Setting pressure to reach a chosen mean nearest-neighbour distance in ZnSe (zinc blende)

The aim is to find the pressure at which ZnSe (zinc blende) attains a mean nearest-neighbour distance of 2.428 Å (tolerance 0.002 Å). Calculations with PBEsol in VASP are used to answer this. Results can be obtained at 0, 1, 2 and 3 GPa. Intermediate or additional settings are not available.

Starting at 0 GPa, the value obtained is 2.441 Å. At this stage the result is too high. It is known that pressure usually brings the atoms closer together. The search therefore moves to 1 GPa, where the value is 2.429 Å. This meets the target within the tolerance. The search concludes after two runs.